**The share of Mg replaced by Ca required for a chosen effective electron mass in Mg4CdO5 (Immm)**

Our task is to locate the share of Mg replaced by Ca that brings the effective electron mass of Mg4CdO5 (Immm) to 0.317 mₑ, within 0.006 mₑ, by means of PBEsol calculations in VASP 6.6.1. Calculations are available only at the following settings: 25, 50, 75 and 100 %.

At 75 %, the initial run gives 0.369 mₑ. Because the value is too high and its dependence on the setting is not yet known, a second run follows at 25 %. It gives 0.316 mₑ.

The value 0.316 mₑ, found at 25 %, satisfies the condition, and the search is complete after two runs. By interpolation between the runs, a value of precisely 0.317 mₑ would be expected at about 25.9 %.